Runs with PBE in SIESTA are made on 14 crystals of space group Amm2, one candidate at a time, to find one with an effective electron mass of 0.505 mₑ to within 0.030 mₑ.

Values of minimum direct gap already calculated for the candidates:

| candidate | minimum direct gap (eV) |
|---|---|
| Cd4TeS3 | 0.329 |
| Al4As3P | 1.518 |
| BaSrHf2O6 | 3.030 |
| Zn3CdO4 | 0.487 |
| Mg2ZnCdO4 | 1.533 |
| NaLaHf2Se6 | 0.984 |
| CaZr2PbO6 | 3.279 |
| Ba4ZrHfTi2O12 | 2.346 |
| GeSnC14 | 1.943 |
| Sr2TiPbO6 | 1.480 |
| MgTa2SnO8 | 2.292 |
| Ga4AsP3 | 1.094 |
| SrPbBi4O8 | 1.284 |
| TiSnO3 | 2.028 |

As a guide: in earlier results for crystals of space group Amm2, a larger minimum direct gap usually came with a larger effective electron mass.

The first candidate is Al4As3P, and its effective electron mass comes out as 0.309 mₑ.

That is too low, so a crystal with a larger minimum direct gap is next: TiSnO3, whose minimum direct gap is 2.028 eV. It gives 1.112 mₑ.

On a straight line through the last two results, the target would lie at a minimum direct gap of roughly 1.642 eV. Among the remaining candidates Mg2ZnCdO4 comes closest, with 1.533 eV. It gives 0.255 mₑ.

The value falls short, so we pick GeSnC14, with a larger minimum direct gap of 1.943 eV. Result: 0.512 mₑ.

That matches the target of 0.505 mₑ. Search closed after four runs.